Finding the right share of Mo replaced by W for a chosen lattice parameter b in ZrMo2N3 (Cmc2_1)

Our target is a lattice parameter b of 15.159 Å for ZrMo2N3 (Cmc2_1), within 0.020 Å, and the setting to vary is the share of Mo replaced by W. Each run is a PET-MAD-S 1.6 calculation in UPET 0.3.1. The calculations can only be run at a fixed set of settings, however: 0, 25, 50, 75 and 100 %.

Starting at 100 %, we obtain 15.093 Å.

The search began at an extreme setting, and the result came out too low. That leaves settings on one side only. Trying 75 % next gives 15.099 Å.

That moved in the right direction but fell short, so we go further, to 50 %, and get 15.100 Å.

The direction was right but the step too short, so the next run goes further, to 0 %, and yields 15.272 Å.

If the last two results are joined by a straight line, the target lies at about 33 %. The nearest setting available, 25 %, gives 15.199 Å.

The target of 15.159 Å falls in the gap between two neighbouring settings, 25 % and 50 %, and neither result is within the tolerance. The search therefore stops with 25 % as the closest, at 15.199 Å. Drawing a straight line between the two results suggests the target would be met at about 35 %.